Search over pressure for a chosen bulk modulus of Cs2AgBiBr6 (Fm-3m)

This search looks for the pressure that brings the bulk modulus of Cs2AgBiBr6 (Fm-3m) to 27.5 GPa, to within 1.0 GPa, using PBEsol calculations in VASP 6.6.1. Only the settings 0, 1, 2 and 4 GPa are supported for runs.

The initial run is made at 2 GPa and gives 37.3 GPa. This is too high, and one run does not show which way to go. A second run at 1 GPa gives 32.2 GPa. Drawing a straight line through the last two results puts the target near 0.1 GPa. The next run uses 0 GPa and gives 26.9 GPa. With this result inside the tolerance, the workflow finishes after three runs.